## Effect of biaxial strain in the (001) plane on the volume per atom of FeRu2Sn (Heusler)

The target is a volume per atom of 14.51 Å³ for FeRu2Sn (Heusler), within 0.03 Å³. To find the biaxial strain in the (001) plane that gives it, runs with PBEsol in VASP were made. At present, runs can be set up at -2.4, -1.2, 0, +1.2 and +2.4 % only.

A first run at -1.2 % results in 14.38 Å³. So far the value is too low. Since stretching a crystal usually gives it more volume, the next setting lies on the side that corrects this, and +1.2 % gives 14.69 Å³. From a linear estimate through the last two runs, the target lies at about -0.2 %. The closest setting, 0 %, gives 14.53 Å³. Since the result falls within the tolerance of the target, the search ends.